# Tuning the density of Zn3HgTe4 (Amm2) through the strain along [010] under uniaxial stress

At which strain along [010] under uniaxial stress does the density of Zn3HgTe4 (Amm2) come to 6.46 g/cm³, within 0.01 g/cm³? Calculations with PBEsol in VASP 6.6.1 answer this. No values are stored for settings other than -3, -2, -1 and 0 %.

The first run, at 0 %, gives 6.38 g/cm³. So far the result is too low, and stretching a crystal usually lowers its density. This points to -1 % as the next setting. It gives 6.40 g/cm³. Since the direction was right but the step too small, -3 % comes next, with 6.46 g/cm³. Since this lies within the tolerance of the target, no further runs are needed.